Finding a crystal with a target Debye temperature among crystals that contain platinum

Among 12 crystals that contain platinum, the goal is a Debye temperature of 280.87 K, within 9.00 K. Candidates are calculated individually with MACE-MPA-0 using MACE. Earlier calculations give the volume per atom for every candidate, listed below.

```
candidate	structure	volume per atom (Å³)
Al8CuPtIr2	C222	15.73
PtSe2	Pa-3	19.98
Co2NiPtSi8	C2/m	13.86
Au3Pt	Cu3Au type	17.41
Pt3RuSi3Ge	R3	14.38
DyPtBi	half-Heusler	25.30
Mn2Cu4PtSnS8	Amm2	19.55
MnFe3Ni5Pt3	Pmmm	12.77
Mg2Pt	antifluorite	20.40
Pd3PtSi4	R3	14.35
NiPtGe	Pmmn	14.20
Al2Pt	antifluorite	17.40
```

Earlier results show that, for crystals that contain platinum, those with a larger volume per atom mostly have a lower Debye temperature. The choice of candidates follows this.

For the first calculation I took Mn2Cu4PtSnS8. The result is 232.02 K. That is too low, so the next candidate should have a smaller volume per atom: Al2Pt, with 17.40 Å³. It gives 279.28 K. That is within tolerance, so this crystal is the answer to the search.